**Finding the thickness of a film with (11-20) faces that gives MgCd3Te4 (R3m) a chosen minimum direct gap**

We look for the thickness of a film with (11-20) faces that gives MgCd3Te4 (R3m) a minimum direct gap of 2.180 eV, within 0.030 eV, using PBEsol calculations in VASP. The available runs cover 4.6, 6.9, 9.2 and 11.5 Å and nothing in between.

The search opens at 9.2 Å, where the result is 1.662 eV. This falls short of the target, but with only one result the direction is unclear. A second run at 6.9 Å gives 1.706 eV. That step went the right way but not far enough, so the next run goes further, to 4.6 Å. It gives 2.179 eV. The value meets the target of 2.180 eV within the tolerance. The search is complete after three runs.

For reference, the runs appear below in the sequence in which they were made.

\begin{tabular}{lr}
\hline
thickness (Å) & minimum direct gap (eV) \\
\hline
9.2 & 1.662 \\
6.9 & 1.706 \\
4.6 & 2.179 \\
\hline
\end{tabular}